The question here is which of 16 crystals of space group I-4 has a minimum direct gap of 3.648 eV, within 0.200 eV. We calculate the minimum direct gap for one candidate at a time, using PBE in Quantum ESPRESSO 7.5.

We start from results that are already available. Earlier calculations give the following values of volume per atom for the candidates.

| candidate | volume per atom (Å³) |
|---|---|
| Sr2WMoO8 | 15.11 |
| Al2GaInN4 | 12.11 |
| LiGeBO4 | 10.34 |
| SiGeS4 | 24.36 |
| CaLa4ZnSe8 | 26.46 |
| AlAsO4 | 17.02 |
| Si5Ge2C | 17.95 |
| ZnGa2Se4 | 25.00 |
| TiSi4GeN8 | 10.56 |
| Hf2SiGeO8 | 10.22 |
| CsLiWO4 | 21.41 |
| Si9Sn | 21.66 |
| LuTaSi2O8 | 9.86 |
| LiPbBO4 | 12.14 |
| NaLiB2O4 | 8.14 |
| MgZnCd2S4 | 23.73 |

In crystals of space group I-4, as earlier results show, the minimum direct gap mostly decreases as the volume per atom becomes larger. This served as our guide in the search.

Our first candidate, Si5Ge2C, gives a minimum direct gap of 0.265 eV. The last result falls short, so we go to NaLiB2O4, where the volume per atom is smaller (8.14 Å³). The calculation gives 6.731 eV. The next candidate is chosen with a straight line through the last two results, which meets the target at a volume per atom of about 12.82 Å³. This is closest to LiPbBO4 (12.14 Å³), which gives 1.681 eV. A straight-line estimate through the latest two results gives a volume per atom of about 10.58 Å³. Of the candidates not yet calculated, TiSi4GeN8 lies nearest, at 10.56 Å³, and yields 2.599 eV. A linear estimate from the last two results gives a volume per atom of about 8.75 Å³. The closest remaining candidate is LuTaSi2O8, at 9.86 Å³. It gives 3.607 eV. This is within the tolerance of the target value, so this crystal is the one we wanted and no further candidates need to be checked.